The task is to find the strain along [0001] under uniaxial stress at which the transverse strain of AlGaAsN (P3m1) reaches -0.354 %, within 0.040 %, using PBE calculations in VASP. Runs are possible at -1.5, -0.75, +0.75 and +1.5 % only, so the answer has to be one of these settings.

The first run, at -0.75 %, gives 0.175 %.
So far the result is too high, and because a crystal that is stretched in one direction usually shrinks across it, the search moves to +0.75 %. There the calculation gives -0.179 %.
Linear estimation from the last two runs gives about +1.49 %. At +1.5 %, the closest setting available, the result is -0.357 %.
This is within the tolerance, and the search ends after three runs.